Determination of the pressure required for a target lattice parameter b in GaInSbAs (Pmm2)

The lattice parameter b of GaInSbAs (Pmm2) was calculated with GPAW 26.7.0 at the PBE level for several values of the pressure, until a value of 4.3126 Å was reached within 0.0070 Å. The available settings are restricted to 0, 1.5, 3, 4.5 and 6 GPa.

The search was started at 0 GPa, where 4.3878 Å was found.
The value obtained so far was too high. Since pressure usually shortens the lattice parameters, the search moved to 1.5 GPa, which gave 4.3460 Å.
The target is reached at about 2.7 GPa according to a straight line through the last two results. At 3 GPa, the closest available setting, 4.3096 Å was found.
Agreement within the tolerance was thereby reached after three runs, and the search was ended.